Screening crystals of space group P6_3mc by effective hole mass

Among 11 crystals of space group P6_3mc, we look for one with an effective hole mass of 0.400 mₑ within 0.030 mₑ. PBE calculations in the unnamed code handle one candidate after the other. Each candidate already has a minimum direct gap from earlier calculations. The table collects these values.

\begin{tabular}{lr}
\hline
candidate & minimum direct gap (eV) \\
\hline
ZrSiC2 & 0.701 \\
NaSnP & 1.004 \\
ZnSe & 1.172 \\
ScGa2N3 & 2.080 \\
CdS & 1.058 \\
SiSnC2 & 2.080 \\
HfSiC2 & 1.059 \\
ZnTe & 1.088 \\
ZnS & 2.030 \\
La4MgS6O & 2.808 \\
Li6MgO4 & 4.322 \\
\hline
\end{tabular}

The search draws on a trend from earlier results: crystals of space group P6_3mc with a larger minimum direct gap mostly have a larger effective hole mass. We start with ScGa2N3, whose effective hole mass comes out as 0.627 mₑ. To bring the value down, the next candidate is ZnSe, with a smaller minimum direct gap of 1.172 eV. It gives 0.233 mₑ. The result falls short of the target. We pick ZnS, with a larger minimum direct gap of 2.030 eV, and obtain 0.396 mₑ. That matches the target of 0.400 mₑ within the tolerance, and the search ends after three runs.